# Identifying a crystal with a set refractive index among crystals of space group Pm-3m

Which of 14 crystals of space group Pm-3m has a refractive index of 1.92, within 0.03? We calculate refractive index for one candidate at a time, at the PBEsol level with VASP. Earlier calculations give the minimum direct gap of each candidate, as listed below.

\begin{tabular}{lr}
\hline
candidate & minimum direct gap (eV) \\
\hline
Sr3CaO4 & 3.17 \\
Mg3ZnO4 & 3.36 \\
BaSr3O4 & 2.31 \\
SrCd3F8 & 3.45 \\
Ba4Te3Se & 1.52 \\
Mg4Se3S & 1.89 \\
Ba3SrTe4 & 1.47 \\
Li8S3O & 2.91 \\
CsRb3H4 & 2.24 \\
Sr3PCl3 & 1.47 \\
Ca3PCl3 & 1.66 \\
Mg3H3N & 3.50 \\
Ca3AsCl3 & 1.66 \\
Na3ClO & 2.07 \\
\hline
\end{tabular}

Within crystals of space group Pm-3m, previous results link a larger minimum direct gap mostly to a lower refractive index. The next candidate is chosen with this in mind.

We begin with BaSr3O4, obtaining 2.00. A larger minimum direct gap is needed, and Sr3CaO4 (3.17 eV) is calculated next, returning 1.97. Since the value is too high, Mg3ZnO4 is tried next, having a larger minimum direct gap of 3.36 eV. It yields 1.93. Matching the target of 1.92, this crystal is the one sought, found after three runs.